The aim is the biaxial strain in the plane normal to [001] at which BP (zinc blende) has a pressure of -1.6 GPa, to within 0.5 GPa. Calculations use LDA in the unnamed code. The choice is limited to -3, -2.5, -2, -1.5, -1, -0.5, +0.5, +1, +2 and +3 %, since calculations are possible at these settings and at no others.

Starting at +1 %, the result is -2.6 GPa.
It is known that stretching a crystal lowers the pressure in it. Because the current value is too low, the next run used +0.5 % and obtained -1.3 GPa.
Since the result is within the tolerance, the search ends.